### The biaxial strain in the (0001) plane at which Tl2SnAs2S6 (P-3) reaches a given mean nearest-neighbour distance

The runs below search for the biaxial strain in the (0001) plane that gives Tl2SnAs2S6 (P-3) a mean nearest-neighbour distance of 2.509 Å, allowing 0.002 Å either way. They were done with PBE in VASP 6.6.1. The data set contains runs for -2.4, -1.2, 0, +1.2 and +2.4 %, and for no other settings.

Starting at −1.2 %, the calculation gives 2.467 Å. The current value is too low, and stretching a crystal usually moves its atoms apart. The search therefore moves to +1.2 %, which gives 2.494 Å. A linear estimate from the last two runs gives about +2.5 %. The next run is therefore at +2.4 %, the nearest available setting, and the result is 2.508 Å. Since this falls within the tolerance, the search is complete.